Searching crystals of space group P6_222 for a chosen formation energy

Which of 9 crystals of space group P6_222 has a formation energy of -0.214 eV/atom, within 0.010 eV/atom? To answer this, we calculate the formation energy with PBE in VASP, one candidate at a time.

Each candidate's mean nearest-neighbour distance has been calculated before, and the values are summarised below.

\begin{tabular}{lr}
\hline
candidate & mean nearest-neighbour distance (Å) \\
\hline
TaGe2 & 2.6837 \\
LaAl2B & 2.4339 \\
SiS2 & 2.1556 \\
SiSe2 & 2.3252 \\
SiO2 & 1.6230 \\
TaAl2 & 2.7250 \\
LaAl2C & 2.3685 \\
WPb2 & 2.9947 \\
YAl2P & 2.5653 \\
\hline
\end{tabular}

Since earlier results for crystals of space group P6_222 show that a larger mean nearest-neighbour distance mostly goes with a higher formation energy, we can use the mean nearest-neighbour distance to guide the choice.

Our first choice is TaAl2, and its formation energy turns out to be -0.067 eV/atom. This is above the target. A smaller mean nearest-neighbour distance should help. TaGe2 has a mean nearest-neighbour distance of 2.6837 Å, and its result is -0.215 eV/atom. That is close enough to -0.214 eV/atom, and the search ends with this crystal.